For TiOF2 (P4/mmm), the minimum direct gap should reach 4.182 eV, within 0.007 eV. The task is to find the pressure at which this happens. Each run is a G0W0@LDA calculation in ABINIT. The structures used here come from an earlier relaxation with LDA. Results can be computed for 0, 1.5, 3, 4.5 and 6 GPa, but not for any other setting.

I started at 3 GPa. This gives 4.254 eV. So far the value is too high. A single run cannot show the direction. The next run is at 4.5 GPa. It gives 4.287 eV.

I drew a straight line through the last two results. It meets the target at about -0.3 GPa. The nearest setting is 0 GPa, which gives 4.182 eV. This result is within the tolerance of the target. The search ends here.